## Search for a target mean nearest-neighbour distance in a set of crystals that contain indium

Among 11 crystals that contain indium, a crystal with a mean nearest-neighbour distance of 2.494 Å, within 0.030 Å, is sought. The candidates are calculated individually with LDA in GPAW 26.7.0.

Each candidate is listed below together with its known mean atomic mass.

```
candidate             mean atomic mass (u)
InAu2Sn (P3m1)                         157
InAuPdSn (P3m1)                        134
GaInTe2 (P-6m2)                        110
Zn3In2S6 (P3m1)                         56
InBi (P4/nmm)                          162
GaInO3 (P6_3/mmc)                       47
Y6InPbC2 (P4/mmm)                       88
GaInSeS (P-6m2)                         74
Ga2In4Sb3As3 (P-4m2)                    99
AlGa4In3As8 (Pm)                        78
Y3InAg2 (P-3m1)                        100
```

Earlier results for crystals that contain indium show that those with a higher mean atomic mass mostly also have a larger mean nearest-neighbour distance. This relation guides the choice of the next candidate.

The first result, for InBi, is 3.066 Å. Since the value exceeds the target, the next candidate has a lower mean atomic mass. This is Y6InPbC2 (88 u), which yields 2.598 Å. From the last two results, a straight line indicates a mean atomic mass of roughly 72 u. GaInSeS, whose mean atomic mass of 74 u is nearest among those left, gives 2.477 Å. This crystal therefore meets the requirement, and the search concludes after three runs.